Selection of a crystal by volume per atom from crystals that contain rubidium

The task was to identify which of 12 crystals that contain rubidium has a volume per atom of 20.0 Å³ within 0.2 Å³. The volume per atom was computed successively for individual candidates with PBE+U in VASP.

Below, each candidate is listed together with its known mean atomic mass.

| candidate | structure | mean atomic mass (u) |
|---|---|---|
| RbScCo2F10 | Pmma | 31.31 |
| RbFeCuF6 | C2/c | 35.43 |
| Rb3NiF6 | P-1 | 42.91 |
| RbBaFeO3 | Cmce | 54.44 |
| RbVMnF6 | Imma | 33.93 |
| RbK5Cr2O7 | Pc | 33.13 |
| Rb5CrFe2O6 | I-42d | 49.07 |
| RbVO2F2 | Pnma | 34.40 |
| CsRb3MnO4 | P-1 | 56.47 |
| RbKMn2F10 | Pmc2_1 | 30.32 |
| RbNiBiF6 | Imma | 51.90 |
| Rb2MnC2O6 | Fdd2 | 31.44 |

The choice of candidates was guided by earlier results for crystals that contain rubidium, in which a higher mean atomic mass mostly goes with a larger volume per atom.

The search started with RbK5Cr2O7, whose volume per atom comes out as 19.7 Å³.

The value lies below the target. The next candidate, RbVO2F2, has a higher mean atomic mass of 34.40 u and gives 19.9 Å³.

With the tolerance met, this crystal is identified as the one sought.